One at a time, 9 crystals of three elements are calculated with G0W0@PBEsol in VASP until one has a band gap of 1.47 eV, within 0.10 eV. Crystal structures were relaxed with PBEsol before these calculations.

Below are the candidates and their already known mean atomic mass.

<table>
<tr><th>candidate</th><th>structure</th><th>mean atomic mass (u)</th></tr>
<tr><td>GaInO3</td><td>P6_3/mmc</td><td>47</td></tr>
<tr><td>RbAuSe</td><td>Cmcm</td><td>120</td></tr>
<tr><td>In4AsP3</td><td>Amm2</td><td>78</td></tr>
<tr><td>Al3BN4</td><td>P-43m</td><td>18</td></tr>
<tr><td>ScGaO3</td><td>R3m</td><td>33</td></tr>
<tr><td>Y3GaN4</td><td>P-43m</td><td>49</td></tr>
<tr><td>Al2GaN3</td><td>P-3m1</td><td>28</td></tr>
<tr><td>TiNiSi</td><td>half-Heusler</td><td>45</td></tr>
<tr><td>CaTiO3</td><td>cubic perovskite</td><td>27</td></tr>
</table>

Earlier results for crystals of three elements show that those with a higher mean atomic mass mostly have a smaller band gap. This guides the choice here, though the rule is drawn from crystals of three elements only.

In4AsP3 is calculated first and gives 0.81 eV.

The result falls short. Choosing a lower mean atomic mass leads to Y3GaN4 (49 u), which gives 1.16 eV.

A straight line through the two latest results meets the target at a mean atomic mass of about 23 u. CaTiO3 (27 u) is the nearest still untried, and it gives 3.52 eV.

Above the target, so the search moves to a higher mean atomic mass. GaInO3, with 47 u, gives 2.93 eV.

The search has come to an end with no match for 1.47 eV. Judging by the results and the rule behind the search, the mean atomic mass ought to be between 47 u and 49 u. None of the untried candidates sits in that band. Of those tried, Y3GaN4 was nearest, with 1.16 eV.